## A crystal with a specified density from among crystals that contain oxygen

We sought which of 8 crystals that contain oxygen has a density of 2.1 g/cm³, within 0.1 g/cm³, calculating the density one candidate at a time with MACE-MPA-0 in MACE.

The following table lists the mean atomic mass, already known, for each of the candidates.

| candidate | mean atomic mass (u) |
|---|---|
| Li2CO3 (C2/m) | 12.31 |
| SnSiO4 (Pmmm) | 35.13 |
| PtO2 (P4_2/mnm) | 75.69 |
| Li2WGeO6 (P4/m) | 36.63 |
| NaLaHf2O6 (I-42m) | 61.49 |
| BaSrZrRuO6 (Cm) | 51.32 |
| AlAuSeO (P4/nmm) | 79.73 |
| Rb2CdSe2O6 (R-3m) | 48.84 |

The choice among the candidates is guided by earlier results for crystals that contain oxygen, in which a higher mean atomic mass mostly came with a higher density.

We began with PtO2, whose density comes out as 11.1 g/cm³.

Being too high, this led us to a candidate with a lower mean atomic mass, namely Li2CO3 (12.31 u), for which the calculation gives 2.1 g/cm³.

The search therefore ends with this crystal, which is the one that was sought.